The task is to determine the pressure that brings the lattice parameter a of BaSnO3 (R-3) to 5.6078 Å, allowing a deviation of 0.0080 Å. Each run is an r2SCAN calculation in VASP. Consider only 0, 5, 10, 15 and 20 GPa, since runs at any other setting are not possible here.

A first calculation at 0 GPa gives 5.6991 Å.

With the value too high, the next setting is chosen on the side indicated by the fact that pressure usually shortens the lattice parameters. This is 5 GPa, and the result is 5.6455 Å.

The line through the two most recent results meets the target at roughly 8.5 GPa. Rounded to an available setting, this is 10 GPa, giving 5.6033 Å.

This meets the target of 5.6078 Å within the tolerance. The search ends after three runs.